**Search over biaxial strain in the (110) plane for a chosen density of SrCaCo2O4 (I4/mmm)**

At which biaxial strain in the (110) plane does the density of SrCaCo2O4 (I4/mmm) come to 5.16 g/cm³, within 0.01 g/cm³? The search answers this with PBE calculations in Quantum ESPRESSO. Calculations are available only at -0.75, 0, +0.75 and +1.5 %.

Run 1 is at +1.5 % and gives 5.01 g/cm³. A result that is too low calls for a change of setting. The change is chosen because stretching a crystal usually lowers its density. 0 % is taken next. It yields 5.11 g/cm³.

The straight line through the last two points gives −0.75 %. The nearest possible setting is −0.75 %. There the value is 5.16 g/cm³. This is within the tolerance. The search ends here.